### Search over biaxial strain in its plane for a target maximum zone-centre phonon frequency without LO shift of WTeSe (single layer)

Task: find the biaxial strain in its plane at which WTeSe (single layer) has a maximum zone-centre phonon frequency without LO shift of 277 cm⁻¹ (tolerance 1 cm⁻¹). Calculations are run with r2SCAN in GPAW. Calculations can be carried out at 0, +1.2, +2.4 and +4.8 % and at no other settings.

The first run is made at 0 %. Result: 281 cm⁻¹. +1.2 % was chosen next, because the first run, made at one end of the range, had given a value that was too high and left settings on only one side. It gave 277 cm⁻¹. This meets the target of 277 cm⁻¹ within the tolerance. No further runs were made.